Here the share of Sn replaced by Zr is varied until the density of GeSn3O8 (P2/m) comes to 6.04 g/cm³, allowing 0.06 g/cm³ either way. Each run is a SevenNet-l3i5 calculation in SevenNet 0.13.0. Of all the settings one might want, only 0, 33.3, 66.7 and 100 % can actually be computed.

Starting at 100 %, the calculation gives 5.28 g/cm³.

The first run used a setting at one end of the range, and its value came out too low. That leaves only the settings on one side, so the next run uses 66.7 %. It gives 5.66 g/cm³.

From a straight line through the two most recent results, the target should be at about 33 %. The run at 33.3 %, as close as possible to that, gives 6.07 g/cm³.

That is within tolerance of the target, so the search stops here.